Using MACE with MACE-MPA-0, several runs were made to find the biaxial strain in the (0001) plane at which Al2In3P5 (R3m) has a mean nearest-neighbour distance of 2.4824 Å, allowing a difference of 0.0020 Å. Only a fixed set of settings is available for the runs, namely -1.2, 0, +1.2 and +2.4 %.

At 0 %, the first calculation gives 2.4576 Å. At this stage the value is too low. Since stretching a crystal usually moves its atoms apart, the search moved to +2.4 %, and the calculation there gave 2.4812 Å. Since this lies within the tolerance, no further runs are needed.